Below, the strain along [001] under uniaxial stress is varied for Nb2CN (P4/nmm) until its volume per atom lies within 0.009 Å³ of 10.939 Å³. The calculations were done in VASP 6.6.1 with r2SCAN. Calculations are available only at the following settings: -2.4, -1.6, -0.8 and 0 %.

A first calculation at −2.4 % yields 10.828 Å³. We know that stretching a crystal usually gives it more volume. With the value too low, the next run uses −1.6 % and gives 10.882 Å³. Drawing a straight line through the last two results, we expect the target at about −0.76 %. The run at −0.8 %, the nearest setting we can use, gives 10.939 Å³. This meets the target within the tolerance. In total the search took three runs.